The strain along [001] under uniaxial stress at which Ba2TiVO6 (P4/mmm) attains a given volume per atom

Which strain along [001] under uniaxial stress brings the volume per atom of Ba2TiVO6 (P4/mmm) to 12.22 Å³, within 0.01 Å³, was established by successive PBEsol calculations with VASP. Calculations are available only at 0, +1, +2 and +3 %, so the search is confined to these settings.

A first run at +1 % produces 12.26 Å³. Because stretching a crystal usually gives it more volume, a result that is too high points to the side of the range where 0 % lies, and the run at that setting gave 12.20 Å³. Between 0 % and +1 %, two adjacent settings among those available, the result passes through the target of 12.22 Å³ without either one falling within the tolerance. Of these, 0 % is closer, at 12.20 Å³, and linear interpolation suggests the target would be met at about +0.3 %.